# Matching a wanted formation energy among crystals that contain tantalum

Here the aim is to find, among 13 crystals that contain tantalum, one with a formation energy of -2.68 eV/atom, within 0.10 eV/atom. The calculations use PBE in CP2K 2026.2 and cover one candidate at a time. The following table collects known values. It lists the volume per atom of each candidate, as found in earlier calculations.

```
candidate,volume per atom (Å³)
TaVAl2O8 (P2),9.85
Ta2SiC (R-3m),14.05
TaCoNiSi2 (I-4m2),12.81
TaW3Mo2B2P2 (Pm),13.27
Sc2TaNbO8 (P2),11.85
ZrTaWSi6 (P2),14.87
Ba2TaBiO6 (Fm-3m),16.44
TiTaNbSi3 (I4mm),16.90
Ta2CrC3 (Immm),10.51
TaVC2 (R-3m),10.12
TaSi3Ge4 (P-43m),23.35
YTi2TaO8 (I-4m2),12.63
TaW4 (C2/m),16.35
```

Earlier work on crystals that contain tantalum gives a rule. A larger volume per atom mostly means a higher formation energy. The search follows this rule.

First, Ta2CrC3 is calculated. The result is -0.44 eV/atom.

This lies above the target. A crystal with a smaller volume per atom is tried next: TaVAl2O8, at 9.85 Å³. The result is -2.73 eV/atom.

So this crystal meets the target of -2.68 eV/atom. The search stops.